There are 12 candidates, all crystals of space group R-3c. The goal is a band gap of 4.504 eV, with a tolerance of 0.200 eV. Calculations use G0W0@PBE in VASP, one crystal at a time. These calculations start from structures relaxed with PBEsol.

Each candidate's mean atomic mass is listed below. No calculation is needed for it.

| candidate | mean atomic mass (u) |
|---|---|
| Ga2O3 | 37.49 |
| MgCO3 | 16.86 |
| LiNO3 | 13.79 |
| YAlO3 | 32.78 |
| Al2O3 | 20.39 |
| AgNO3 | 33.97 |
| ZnCO3 | 25.08 |
| CdCO3 | 34.48 |
| LaAlO3 | 42.78 |
| AlF3 | 20.99 |
| YAlS3 | 42.41 |
| NaNO3 | 17.00 |

Among crystals of space group R-3c, a higher mean atomic mass mostly goes with a smaller band gap. Earlier results show this. The choice of candidate follows it.

Al2O3 is calculated first. It gives 8.836 eV.

That is too high. The next candidate has a higher mean atomic mass: Ga2O3, at 37.49 u. It gives 4.512 eV.

This is the crystal that was looked for. The search took two runs.